Among 11 crystals of three elements, one with a band gap of 3.29 eV (tolerance 0.20 eV) is wanted. Candidates are calculated singly with vdW-DF3-opt1 in Quantum ESPRESSO 7.5. Structure relaxation was done earlier, with HSE06. The mean atomic mass of each candidate is already known:

\begin{tabular}{lr}
\hline
candidate & mean atomic mass (u) \\
\hline
MgCd3Se4 (P-43m) & 85 \\
AuIrTe2 (R-3m) & 161 \\
MgCd4Te5 (R3m) & 111 \\
MgTiO3 (R3c) & 24 \\
W3MoO12 (I4mm) & 52 \\
HfGeO4 (I4\_1/a) & 53 \\
BaSiF6 (R-3m) & 35 \\
MgCdSe2 (P-4m2) & 74 \\
AuIrSe2 (R-3m) & 137 \\
BiVO4 (I4\_1/amd) & 54 \\
TaBiO4 (I4\_1/amd) & 76 \\
\hline
\end{tabular}

Among crystals of three elements, a higher mean atomic mass has mostly gone with a smaller band gap in earlier results. The search uses this to pick candidates. Starting with HfGeO4, we obtain a band gap of 4.29 eV. Above the target, so the search turns to a higher mean atomic mass. MgCdSe2, at 74 u, yields 1.38 eV. From a linear estimate, the target lies at a mean atomic mass of about 60 u. Among the candidates left, BiVO4 is closest with 54 u, giving 2.72 eV. No untried candidate has a mean atomic mass between 53 u and 54 u, which is where the results and the search rule place the wanted crystal. The search therefore stops after three runs. Of all results, the one for BiVO4 came closest, at 2.72 eV.